## Selecting from crystals of space group Immm by maximum zone-centre phonon frequency without LO shift

Which of 10 crystals of space group Immm has a maximum zone-centre phonon frequency without LO shift of 635 cm⁻¹, to within 20 cm⁻¹? Each candidate is calculated in turn with PBEsol in VASP. For reference, the table below lists the mean nearest-neighbour distance of every candidate from previous calculations.

```
candidate  mean nearest-neighbour distance (Å)
W2Mo                                    2.6375
TiTa2C3                                 2.1866
Sc2TeS2                                 2.6083
Ge2SnS3                                 2.6790
NiCu2                                   2.4803
Al2BN3                                  1.8650
ZrTa2C3                                 2.2333
Hf3TiO8                                 2.0079
Ti3SnO8                                 1.9581
Ag2Mo                                   2.6653
```

The choice is guided by earlier results for crystals of space group Immm: in these, the maximum zone-centre phonon frequency without LO shift is mostly lower where the mean nearest-neighbour distance is larger.

Starting with NiCu2, the result is 246 cm⁻¹. The value is below the target. The next candidate has a smaller mean nearest-neighbour distance: Hf3TiO8, at 2.0079 Å, which gives 804 cm⁻¹. On a linear estimate, the target corresponds to a mean nearest-neighbour distance near 2.1510 Å. Among the remaining crystals TiTa2C3 is closest, at 2.1866 Å, and its result is 682 cm⁻¹. A linear estimate from the last two results points to a mean nearest-neighbour distance of roughly 2.2554 Å. The closest remaining candidate is ZrTa2C3, at 2.2333 Å, which gives 642 cm⁻¹. That matches the target of 635 cm⁻¹, and the search stops after four runs.